### Tuning the band gap of K5AuAs2 (P6_3/mmc) by varying the share of As replaced by P

Using PBEsol in GPAW, we searched for the share of As replaced by P at which K5AuAs2 (P6_3/mmc) has a band gap of 0.52 eV, within 0.01 eV. Only 0, 25, 50, 75 and 100 % are available as settings for the runs.

We started at 100 %. This gives 0.55 eV.

The first run, at one end of the range of settings, gave a value above the target. All remaining settings lay on one side of it. We therefore ran 50 % next, which gave 0.48 eV.

A straight line through the last two runs points to about 79 %. The run at 75 %, the nearest setting, gives 0.51 eV.

The result is close enough to 0.52 eV, so no further runs were needed.